Determination of the biaxial strain in the (0001) plane at which HfSnSe3S (P3m1) attains a specified band gap

Calculations with r2SCAN+D3(BJ), carried out in GPAW, were used to determine the biaxial strain in the (0001) plane at which the band gap of HfSnSe3S (P3m1) equals 0.712 eV within 0.020 eV. Calculations are available only at the following settings: -2, -1, 0, +1 and +2 %.

The run at 0 %, the first of the series, gives 0.627 eV.
This is below the target. Since one run does not show which direction to take, a second run is made at +2 %, giving 0.761 eV.
From the last two points, a linear estimate puts the target at roughly +1.3 %. The nearest setting is +1 %, where the result is 0.719 eV.
As the result falls within the tolerance, the search is complete.